The following runs, performed with PBEsol in the unnamed code, seek the share of Na replaced by Li that brings the refractive index of Na4AgBr2Cl3 (Immm) to 1.837, with a tolerance of 0.007. Calculations are available only at the following settings: 0, 25, 50, 75 and 100 %.

A first calculation at 0 % returns 1.776. At the extreme setting used first, the value was too low. This leaves only the settings on one side to be tried. The run at 25 % gives 1.812. A linear estimate based on the last two results places the target near 42 %. The closest setting that can be used is 50 %, and it yields 1.838. This is close enough to the target of 1.837 to satisfy the tolerance. The search therefore ends, having required three runs.